This section asks which of 12 crystals of two elements reaches a volume per atom of 15.4 Å³, to within 1.0 Å³. Candidates are calculated one by one with PBE in VASP. The mean atomic mass of each candidate is already known and listed below.

```
candidate   structure  mean atomic mass (u)
ZnTl2          rutile                158.05
K3Pd       Cu3Au type                 55.93
SbSe5             R3m                 86.10
OsTe        CsCl type                158.91
Mg3W       Cu3Au type                 64.19
Li2C           I4/mmm                  8.63
SiGe3          C222_1                 61.49
PbF2              R3m                 81.73
CuW         NiAs type                123.69
NbC4            P-43m                 28.19
DyBe             P4mm                 85.76
Ge2F3            Cmmm                 40.45
```

Earlier results for crystals of two elements point to a relation between mean atomic mass and volume per atom. A higher mean atomic mass mostly comes with a larger volume per atom. The search is guided by this relation.

The first calculation is for ZnTl2. It yields a volume per atom of 30.2 Å³. Since the result lies above the target, a crystal with a lower mean atomic mass is taken next: SbSe5, at 86.10 u, which gives 48.0 Å³. The result for SbSe5 runs against the expected trend. Thus the mean atomic mass is not the only factor. Since the result lies above the target, a crystal with a lower mean atomic mass is taken next: Li2C, at 8.63 u, which gives 8.9 Å³. Line through the last two results: mean atomic mass ≈ 21.51 u. Nearest candidate left is NbC4 at 28.19 u. It gives 9.3 Å³. Being below the target, this calls for a candidate with a higher mean atomic mass. K3Pd, at 55.93 u, gives 40.4 Å³. A straight line through the last two points indicates a mean atomic mass of about 33.63 u, and Ge2F3, whose mean atomic mass of 40.45 u is the nearest among the rest, returns 15.4 Å³. The result meets the target of 15.4 Å³ within the tolerance. This crystal is the one sought, and the search ends after six runs.